At which biaxial strain in the (0001) plane does the maximum lasting d-shell moment of GaFe3 (P6_3/mmc) reach 1.41 μB, within 0.01 μB? Calculations with PBEsol+DMFT in w2dynamics 1.1.5 on the bands of Quantum ESPRESSO 7.5 answer this. Relaxation of the structures was done earlier, with PBEsol. DMFT describes the paramagnet at 600 K. The choice of setting is limited to -1.5, 0, +1.5 and +3 %.

We begin at +1.5 % and get 1.53 μB. Too high. One point cannot show the direction. We try 0 % and get 1.48 μB. The last two runs give a straight line. It reaches the target at about -2.1 %. We run at -1.5 %, the nearest setting, and get 1.40 μB. The result is close enough to 1.41 μB. The search ends after three runs.